Using mBEEF in VASP 6.6.1, I calculate the formation energy of one candidate at a time, looking among 11 crystals that contain tantalum for a value of −2.8472 eV/atom within 0.1000 eV/atom. Each candidate's mean atomic mass is known in advance. The table gives it.

| candidate | structure | mean atomic mass (u) |
|---|---|---|
| TaAl3 | I4/mmm | 65 |
| Hf3TaN4 | P4/mmm | 97 |
| Ba2TaFeO6 | P4/mmm | 61 |
| Ta2VC3 | P-3m1 | 75 |
| Ta2Al3Pt | R-3m | 106 |
| BaCaTa2O6 | P4/mmm | 64 |
| Ta3NbMo4 | P4/mmm | 127 |
| Ti2Ta3 | I4/mmm | 128 |
| TaGe | zinc blende | 127 |
| TaNbWC3 | P3m1 | 82 |
| Ta2Al3Ni | R-3m | 84 |

For crystals that contain tantalum, earlier results show mean atomic mass and formation energy mostly rising together: a higher mean atomic mass usually means a higher formation energy. I pick candidates accordingly. My first run is for Ta2Al3Ni. The formation energy is −0.4867 eV/atom. Above the target, so the next candidate should have a lower mean atomic mass. Ba2TaFeO6, at 61 u, gives −2.8435 eV/atom. The result is close enough to −2.8472 eV/atom. I take this crystal as the answer.